## Matching a required volume per atom within crystals of space group P4/mmm that contain oxygen

The search covers 9 crystals of space group P4/mmm that contain oxygen, and ends when a candidate with a volume per atom of 11.1 Å³, within 0.2 Å³, is found. Each PET-MAD-S 1.6 calculation is done in UPET 0.3.1.

The candidates are listed below with their mean atomic mass, which is already known.

| candidate | mean atomic mass (u) |
|---|---|
| NaInO | 51 |
| MgCdO2 | 42 |
| CrMoO6 | 30 |
| TiPbTeO2 | 83 |
| MoS2O9 | 25 |
| TiPbSeO2 | 73 |
| Ba2LuCu3O6 | 61 |
| La2AlRuO6 | 50 |
| TiPbSO2 | 64 |

The choice is guided by earlier results for crystals of space group P4/mmm that contain oxygen: in these, the volume per atom is mostly larger where the mean atomic mass is higher.

The search starts with TiPbSO2, which gives 15.3 Å³.

The result exceeds the target, so a crystal with a lower mean atomic mass is needed. CrMoO6, with 30 u, gives 12.7 Å³.

Too high, so MoS2O9 is chosen next for its lower mean atomic mass of 25 u. Its result is 11.1 Å³.

The search is complete after three runs, as this is the crystal sought.